The question: at which share of Ba replaced by Cd does the volume per atom of BaO (rock salt) reach 16.87 Å³, within 0.40 Å³? Calculations with MACE-MPA-0 in MACE answer it. Runs are available only at 0, 25, 50, 75 and 100 %.

The starting point is 25 %. There the value is 20.06 Å³. We are above the target. To learn the direction, a second run is needed. At 75 % it gives 15.85 Å³. One result at 25 % and one at 75 % enclose the target. The next setting, 50 %, lies in between. It yields 18.00 Å³. The target, 16.87 Å³, falls between the results for 50 % and 75 %. These two settings are neighbours. Neither run comes within the tolerance. 75 % is closest, with 15.85 Å³. Linear interpolation puts the target at about 63 %.